I used G0W0@PBE in VASP 6.6.1 to find which of 12 crystals that contain fluorine reaches a band gap of 12.0 eV. The tolerance was 0.4 eV, and each run covered one candidate. I took structures that had already been relaxed with r2SCAN.

Below is the mean atomic mass of each candidate, known before the search.

| candidate | structure | mean atomic mass (u) |
|---|---|---|
| CsHgF3 | cubic perovskite | 78 |
| InF3 | R-3c | 43 |
| CaF2 | fluorite | 26 |
| LiF | wurtzite | 13 |
| Rb2SiF6 | Fm-3m | 35 |
| LiF | zinc blende | 13 |
| CsCdF3 | cubic perovskite | 60 |
| HgF2 | fluorite | 80 |
| CsCdCO3F | P-6m2 | 46 |
| CaTlF3 | cubic perovskite | 60 |
| KBiF4 | R-3m | 54 |
| GaF3 | R-3c | 32 |

Among crystals that contain fluorine, a higher mean atomic mass mostly goes with a smaller band gap. That is what earlier results show. It guided my choice here.

CsCdF3 came first. Its band gap is 6.1 eV. This falls short. CaF2 has a lower mean atomic mass, 26 u, so I tried it next. It gives 10.5 eV. The value is too low. Next came LiF (wurtzite), with a lower mean atomic mass of 13 u. That gives 12.1 eV. So this is the crystal that meets 12.0 eV.